The share of Se replaced by S that gives TaPbSe2 (P-6m2) a chosen lattice parameter c

The task is to find a share of Se replaced by S for TaPbSe2 (P-6m2). At that share of Se replaced by S, the lattice parameter c should be 9.2862 Å, within 0.0200 Å. Calculations with LDA in VASP 6.6.1 answer this. The settings at which a calculation may be performed are restricted to 0, 33.3, 50, 83.3 and 100 %.

At 50 %, the first run yields 9.0608 Å. The value is too low. With one run, the direction is open. A second run at 100 % yields 8.8374 Å. The value moved away from the target. The direction must change. A run at 33.3 % gives 9.1391 Å. Draw a straight line through the last two results. It meets the target near 1 %. The closest setting is 0 %, which gives 9.2827 Å. The target is met within the tolerance. That ends the search after four runs.